Here we look for a strain along [100] under uniaxial stress that brings the minimum direct gap of Ba2TaBiO6 (C2/m) to 3.56 eV. The tolerance is 0.01 eV. The runs use HSE06 in VASP. Before these calculations, the structures had been relaxed with PBEsol. Pick from -1, 0, +1 and +2 %. Those are the only settings we can run.

The first run, at 0 %, gives 3.52 eV. We are below the target, but one run gives no direction. The second run, at -1 %, gives 3.49 eV. From the last two runs, a linear estimate puts the target at about +1.3 %. We take +1 %, the closest available. It gives 3.56 eV. That is within the tolerance, so the search stops here.